At which share of Zn replaced by Mg does the formation energy of Zn6TeSe3S2 (Pm) come to -0.91 eV/atom, within 0.03 eV/atom? I answered this with PBEsol calculations in VASP 6.6.1. The available settings are 0, 16.7, 50, 83.3 and 100 %. No runs are possible between or beyond these values.

My first run was at 100 %. It gave -1.19 eV/atom. My first run used a setting at one end of the available range, and its value was already too low. That left only the settings on one side, so I ran 50 % next, which gave -0.90 eV/atom. Since this lies within the tolerance, no further runs were needed. The search took two runs in total. Between the runs, an interpolation puts the exact value of -0.91 eV/atom at about 51.7 %.